### Finding the number of layers at which WSeS (P6_3mc) has the band gap we want

Take WSeS (P6_3mc). We change its number of layers until the band gap is 1.08 eV, within 0.10 eV. The calculations are r2SCAN+rVV10, done in VASP 6.6.1. The structures were relaxed beforehand. That was done with PBE+D3(BJ). There are runs at 1, 2, 3 and 4 layers. Those are the only settings we can use.

We start at 1 layer. The result is 1.94 eV.
With the extreme setting yielding an excessive value in the first run, the remaining candidates all lie on a single side. The subsequent calculation at 3 layers returns 0.51 eV.
The target lies between the results at 1 layer and 3 layers. So we try 2 layers, which is in between. It gives 1.14 eV.
This meets the target 1.08 eV within the tolerance. No more runs are needed.